Which biaxial strain in the (001) plane brings the density of SrPd2As2 (I4/mmm) to 7.271 g/cm³, within 0.010 g/cm³? r2SCAN calculations in GPAW are made at several settings to find out. Runs are available only at 0, +1, +2 and +3 %.

The first run, at 0 %, gives 7.482 g/cm³.

So far the value was too high. The next setting, +2 %, lies on the side indicated by the fact that stretching a crystal usually lowers its density. Its result was 7.338 g/cm³.

A linear estimate points to roughly +2.9 %, so the next run is at the nearest setting, +3 %. It gives 7.268 g/cm³.

The target of 7.271 g/cm³ is met within the tolerance, and the search is complete.